I searched for the biaxial strain in the (0001) plane that gives ZrN (NiAs type) a maximum zone-centre phonon frequency without LO shift of 657 cm⁻¹, accepting a deviation of 1 cm⁻¹. All runs used LDA with CP2K 2026.2. It should be said that the calculations are restricted to -3, 0, +1.5 and +3 %.

At 0 %, the calculation gives 661 cm⁻¹. Too high, but with only one run the direction is unknown. A run at +1.5 % gave 657 cm⁻¹. This meets the target within the tolerance. The search is complete after two runs.